The task is to find the strain along [110] under uniaxial stress at which CdHgS2 (P-4m2) has a transverse strain of -0.409 %, to within 0.090 %. The calculations use MACE-MPA-0 in MACE. Only the following settings are available for runs: -2, -1, +1 and +2 %.

A first calculation at -1 % yields 0.431 %. At this stage the value is too high. Physics helps with the next step: a crystal that is stretched in one direction usually shrinks across it. We therefore choose +1 %, which gives -0.431 %. This result is close enough to the target of -0.409 %, and we stop here after two runs. If we interpolate between the runs, we find that -0.409 % itself would be reached near +0.95 %.